The search looks among 14 crystals that contain niobium for one with a mean nearest-neighbour distance of 2.118 Å ± 0.030 Å. Candidates are calculated one by one with r2SCAN in VASP. The mean atomic mass of each candidate is known in advance:

```
candidate           mean atomic mass (u)
Ta3NbC2 (P3m1)                       110
NbRh6Mo (P-6m2)                      101
NbSi3Ge3C (R3m)                       51
NbSe (NiAs type)                      86
NbWSi4 (Cmme)                         65
Ti2NbN3 (Pmmm)                        38
Nb4AsP3 (Pmm2)                        67
Nb3Pb (Cu3Au type)                   121
ZrHfNb2O8 (Amm2)                      49
Nb12BiSb3 (Fm-3)                     106
TaNb3Ga4O16 (C2)                      41
TiNb (Pmmn)                           70
TaNb2Al9 (Immm)                       51
TaNbAsP (Imm2)                        95
```

For crystals that contain niobium, earlier results indicate that the mean nearest-neighbour distance is mostly larger where the mean atomic mass is higher. The choice of candidates follows this trend.

For TaNbAsP, the first candidate, the mean nearest-neighbour distance comes out at 2.555 Å. That is too high, so a crystal with a lower mean atomic mass comes next: TaNb2Al9, with a mean atomic mass of 51 u. It gives 2.708 Å. The result for TaNb2Al9 moved away from the target, against the rule of thumb, so the mean atomic mass is not all that counts. The search continues. To bring the value down, Ti2NbN3 is chosen for its lower mean atomic mass of 38 u. It yields 2.137 Å. This is the crystal the search was looking for.